We now ask which of 11 crystals of space group Pmm2 that contain oxygen has an electronic permittivity of 4.44, within 0.09, calculating the electronic permittivity for one candidate at a time with PBE in VASP.

The table below gives the band gap of every candidate, taken from earlier calculations.

| candidate | band gap (eV) |
|---|---|
| Sr2ScTaO6 | 1.581 |
| Cs2TaNbO6 | 1.882 |
| BaCaZr2O6 | 3.258 |
| CsRbNa4B2O6 | 3.051 |
| HfTiGe2O6 | 1.641 |
| BaSrTiPbO6 | 1.177 |
| Ba2HfTiO6 | 2.395 |
| Ca2TaBiO6 | 1.723 |
| Mg2ScTaO6 | 2.598 |
| ScTaSn2O6 | 1.654 |
| KLaTi2O6 | 2.128 |

For crystals of space group Pmm2 that contain oxygen, earlier results suggest that the band gap and the electronic permittivity tend to move in opposite directions: a larger band gap mostly comes with a lower electronic permittivity. This helps us choose among the candidates. Beginning with Ba2HfTiO6, we find an electronic permittivity of 5.18. As the last result is too high, we pick CsRbNa4B2O6, whose band gap of 3.051 eV is larger, and find 2.73. A straight line through the last two results puts the target at a band gap of about 2.593 eV. Of the crystals left, Mg2ScTaO6 comes nearest, with 2.598 eV, and it gives 3.69. At this point the search can go no further. The rule we have followed, together with what the calculations have shown, puts the band gap of the wanted crystal somewhere between 2.395 eV and 2.598 eV, yet none of the remaining candidates lies there. Of everything computed in the three runs, the value for Ba2HfTiO6 came closest, at 5.18.